## Screening crystals of two elements for a given maximum zone-centre phonon frequency without LO shift

Which of 11 crystals of two elements has a maximum zone-centre phonon frequency without LO shift of 231.2 cm⁻¹, within 20.0 cm⁻¹? The maximum zone-centre phonon frequency without LO shift is calculated with PBE+D4 in VASP, one candidate at a time. Each candidate's mean nearest-neighbour distance is known from earlier calculations and appears in the following table.

```
candidate    structure  mean nearest-neighbour distance (Å)
BP         zinc blende                                1.949
MgAg         CsCl type                                2.854
Sb2Te3            R-3m                                3.035
HgS        zinc blende                                2.565
HgTe       zinc blende                                2.835
AuBr          P4_2/ncm                                2.487
GaSb          wurtzite                                2.643
MgZn           WC type                                2.852
AlN        zinc blende                                1.891
GaP           wurtzite                                2.349
InP        zinc blende                                2.551
```

The choice rests on earlier results for crystals of two elements, in which a larger mean nearest-neighbour distance mostly comes with a lower maximum zone-centre phonon frequency without LO shift.

BP comes first. Its maximum zone-centre phonon frequency without LO shift is 823.2 cm⁻¹.

That is too high, so a crystal with a larger mean nearest-neighbour distance comes next: MgAg, with 2.854 Å. It gives 208.8 cm⁻¹.

By a straight line through the last two results, the target lies at a mean nearest-neighbour distance of roughly 2.821 Å. Next is HgTe (2.835 Å), with a result of 108.3 cm⁻¹.

Contrary to the rule of thumb, HgTe lands further from the target. Mean nearest-neighbour distance alone does not decide the outcome, and the search continues. Since the value is too low, GaSb follows, with its smaller mean nearest-neighbour distance of 2.643 Å. The result is 224.9 cm⁻¹.

This crystal is the one that was looked for, so the search ends here.